## Searching crystals of the Cu3Au type for a target lattice parameter a

Which of 9 crystals of the Cu3Au type has a lattice parameter a of 3.65 Å, within 0.04 Å? The lattice parameter a is calculated with AM05 in SIESTA, one candidate at a time. Candidates with their known mean atomic mass:

| candidate | mean atomic mass (u) |
|---|---|
| TaAg3 | 126.1 |
| MgPd3 | 85.9 |
| InAg3 | 109.6 |
| LaPb3 | 190.1 |
| Ni3Si | 51.0 |
| Co3Au | 93.4 |
| Fe3Pt | 90.7 |
| LaSn3 | 123.8 |
| Li3La | 39.9 |

Guide: for crystals of the Cu3Au type, earlier results show a larger lattice parameter a mostly where the mean atomic mass is higher.

1. First: TaAg3, giving 4.09 Å.
2. Too high. Next is Fe3Pt, whose mean atomic mass is lower (90.7 u). Result: 3.67 Å.

This matches 3.65 Å within the tolerance, so this crystal is the one looked for.